The aim is to find the share of Se replaced by Te that brings the lattice parameter b of NbWSe4 (single layer) to 6.1971 Å, to within 0.0080 Å. Each run is a calculation with MACE-MPA-0 in MACE 0.3.16. Calculations are available only at 0, 37.5, 50, 75 and 100 %.

A first run at 0 % yields 5.8691 Å.

At the first setting, which lies at the edge of the range, the value was too low. The search continues on the only side left, with 37.5 %, and the result is 5.9613 Å.

The last step helped but fell short, so 75 %, further on, comes next. It yields 6.1936 Å.

This meets the target of 6.1971 Å within the tolerance, which ends the search.